## Tuning the band gap of SiGeO4 (P2_1) by pressure

Aim of this experiment: find the pressure that brings the band gap of SiGeO4 (P2_1) to 4.142 eV (tolerance 0.008 eV). Method: PBEsol, as implemented in Quantum ESPRESSO. No settings other than 0, 3, 6 and 12 GPa can be used for a run.

Run 1 is made at 6 GPa. Result: 4.088 eV. That is too low. With one run we cannot tell which way to go, so a second run is made at 12 GPa. It gives 3.983 eV. Drawing a straight line through the last two results, we expect the target near 2.9 GPa. The closest setting we can use is 3 GPa. It gives 4.143 eV. The result is within the tolerance, which completes the search. In total we made three runs.